Adjustment of thickness of a film with (11-20) faces to reach a chosen ionisation energy for GaHgSbTe (R3m)

This section determines the thickness of a film with (11-20) faces at which the ionisation energy of GaHgSbTe (R3m) reaches 4.868 eV, within 0.020 eV. The answer is obtained from PBEsol calculations in PySCF. The calculations used structures previously relaxed with r2SCAN. The available runs are restricted to the settings 4.4, 6.6, 8.9 and 11.1 Å.

Starting at 4.4 Å, the calculation returns 5.032 eV. Because the initial run was made at the extreme setting and its value was too high, the search could continue in one direction only. At 6.6 Å the value is 4.856 eV. The run at 6.6 Å gives 4.856 eV and thus meets the target of 4.868 eV, after two runs.